### Finding the biaxial strain in the (001) plane that gives Al3Pt5 (Pbam) a wanted density

Calculations with MEAM in LAMMPS are used to determine the biaxial strain in the (001) plane at which the density of Al3Pt5 (Pbam) comes to 15.608 g/cm³, within a tolerance of 0.030 g/cm³. The calculations, however, can only be carried out at -2.4, -1.2, 0, +1.2 and +2.4 %, and at no other settings.

The search opens with a run at +2.4 %, and the result is 15.000 g/cm³. The result up to this point is too low. It is known that stretching a crystal usually lowers its density, so the setting has to be shifted accordingly, and with 0 % the calculation gives 15.284 g/cm³.

A linear estimate from the last two runs places the target at roughly −2.7 %, so the next run is at the nearest available setting, −2.4 %. It gives 15.613 g/cm³. Since this is within the tolerance, no further runs are needed, and the search ends after three runs.

For reference, every run discussed so far is collected in the following table, in the order in which it was carried out.

| strain (%) | density (g/cm³) |
|---|---|
| 2.4 | 15.000 |
| 0 | 15.284 |
| −2.4 | 15.613 |